Search for a target formation energy among crystals of space group C2/m that contain silicon

Among 8 crystals of space group C2/m that contain silicon, the one with a formation energy of -0.564 eV/atom, within 0.090 eV/atom, is sought. Candidates are calculated one after another with LDA, using the unnamed code. The table below lists the volume per atom of each candidate as obtained in earlier calculations.

| candidate | volume per atom (Å³) |
|---|---|
| ZrSiGe2Te8 | 28.11 |
| SiGe2SnO8 | 9.37 |
| ZrSiGe2O8 | 9.50 |
| ZrSiGe2Se8 | 21.93 |
| Co3Ni2Si10 | 12.33 |
| WSiGe2O8 | 9.27 |
| ZrSiGe2S8 | 18.49 |
| HfSiGe2O8 | 9.45 |

Among crystals of space group C2/m that contain silicon, earlier calculations indicate that those with a larger volume per atom generally also have a higher formation energy, and the selection was made on this basis.

The first candidate is ZrSiGe2Te8, with a calculated formation energy of -0.100 eV/atom.

The value exceeds the target. The next candidate therefore has a smaller volume per atom: ZrSiGe2Se8, at 21.93 Å³, which gives -0.315 eV/atom.

Since the result is too high, ZrSiGe2S8 is chosen next for its smaller volume per atom of 18.49 Å³. Its calculated value is -0.594 eV/atom.

As the result lies within the tolerance, the search ended with this crystal.